Which of these 10 crystals that contain tellurium has a shear modulus of 17 GPa, within 1 GPa? We find out by running vdW-DF-C09 in SIESTA on one candidate at a time. From earlier calculations we already have the formation energy of each candidate, and we put them in a table.

| candidate | structure | formation energy (eV/atom) |
|---|---|---|
| Al2TeSe | R3m | -0.513 |
| Zn2TeSe | P3m1 | -0.402 |
| BaCd2TeC | P3m1 | -0.014 |
| In3AgSb2Te2 | P-4m2 | -0.086 |
| GaInTe5 | I-4 | -0.201 |
| Ge3Te2Se | P3m1 | -0.185 |
| In2Te5 | I4/m | -0.194 |
| NiPdTe4 | P2/m | -0.183 |
| Cs2HgTe | Heusler | -0.906 |
| Li2SiTe3 | Imm2 | -0.472 |

For crystals that contain tellurium, earlier results tell us something useful: when the formation energy is higher, the shear modulus is mostly higher too. So we let the formation energy steer the search.

The first candidate is Li2SiTe3, which gives 10 GPa. Too low. We move to a higher formation energy and take GaInTe5, whose formation energy is -0.201 eV/atom. It gives 17 GPa. That matches what we want, so this crystal is our answer.